Target: a strain normal to the plane of 1.072 % for ZnCu2GeTe4 (I-4), within 0.200 %. Calculations with MACE-MPA-0 in MACE search over biaxial strain in the (001) plane. Runs can be made at -1.6, -0.8, +0.8 and +1.6 % and at no other settings.

At +0.8 %, the result is -0.997 %. So far the result is too low, and a crystal that is stretched in a plane usually gets thinner across it. The search therefore moves to -1.6 %: 2.015 %. A linear estimate from the last two runs puts the target near -0.85 %. The closest setting, -0.8 %, yields 1.009 %. This is within tolerance of the target, 1.072 %, and the search ends after three runs.